We looked for a volume per atom of 23.20 Å³, within 1.00 Å³, among 13 crystals that contain potassium. One candidate at a time was calculated with LDA in VASP. The table below gives the known mean atomic mass for each candidate.

```
candidate,structure,mean atomic mass (u)
K2TaCl6,Fm-3m,52.43
KI,CsCl type,83.00
K2LiAlF6,Fm-3m,22.61
KZrO3,cubic perovskite,35.66
KBr,zinc blende,59.50
KAuF3,cubic perovskite,58.61
KI,rock salt,83.00
RbK2YCl6,Fm-3m,46.53
KNaCl2,R-3m,33.25
K3Ba,Fm-3m,63.66
K3Pd,Cu3Au type,55.93
KI,NiAs type,83.00
KTeO3,cubic perovskite,42.94
```

The search is guided by a trend seen in earlier results for crystals that contain potassium. In these, a higher mean atomic mass is mostly accompanied by a larger volume per atom. We started with K3Ba, which gave 61.94 Å³. With the result above the target, we turned to K2LiAlF6, whose mean atomic mass of 22.61 u is lower. It yielded 11.13 Å³. A straight line through the last two results puts the target at a mean atomic mass of about 32.36 u. Of the remaining candidates, KNaCl2 comes nearest, at 33.25 u, and it gave 23.98 Å³. It is therefore the crystal that was looked for. The search required three runs.